For MoTeS (single layer), the biaxial strain in its plane giving a band gap of 0.693 eV, with a tolerance of 0.030 eV, was searched for. The calculations were carried out at the PBE level using VASP. For this search, computations are limited to the settings -2, -1, 0, +1 and +2 %.

The first run, at 0 %, gave 1.018 eV.

The first value lies above the target. To establish which way to proceed, a second run was carried out at -1 %. The result was 1.148 eV.

A straight line through the last two runs reaches the target at about +2.5 %. The nearest available setting, +2 %, was used next and gave 0.676 eV.

The target of 0.693 eV is thus met within the tolerance, and the search is ended after three runs.